Films with (101) faces screened for a target work function

Which of 11 films with (101) faces has a work function of 5.5 eV, within 0.1 eV? The work function is calculated with PBE in VASP 6.6.1, one candidate at a time. Values of mean nearest-neighbour distance for the candidates are known from earlier calculations and are given in the following table.

| candidate | crystal structure | film | mean nearest-neighbour distance (Å) |
|---|---|---|---|
| EuCo2Si2(101) | I4/mmm | 7.3 Å | 2.35 |
| NiRuSi4(101) | P4/mmm | 6.4 Å | 2.33 |
| Ni2Pd(101) | I4/mmm | 7.7 Å | 2.45 |
| LaMn2Ge2(101) | I4/mmm | 11.4 Å | 2.56 |
| YCo2B2(101) | I4/mmm | 6.6 Å | 2.11 |
| CuO(101) | – | 10 Å, O at the surface | 1.90 |
| MoN(101) | I4/mmm | 8.3 Å | 1.96 |
| LaMn2Si2(101) | I4/mmm | 7.5 Å | 2.47 |
| KNi2S2(101) | I4/mmm | 3.7 Å | 2.35 |
| Na2Au(101) | I4/mcm | 11.2 Å | 2.95 |
| CrSb2(101) | I4/mcm | 4.3 Å | 2.93 |

Earlier results for films with (101) faces show that those with a larger mean nearest-neighbour distance mostly have a smaller work function. This trend, which holds for films with (101) faces, was used to guide the choice.

Starting with EuCo2Si2(101), a work function of 4.5 eV is obtained.

The value falls short of the target. A smaller mean nearest-neighbour distance is chosen, that of CuO(101) (1.90 Å), giving 5.5 eV.

This crystal is the one sought, and the search ends here.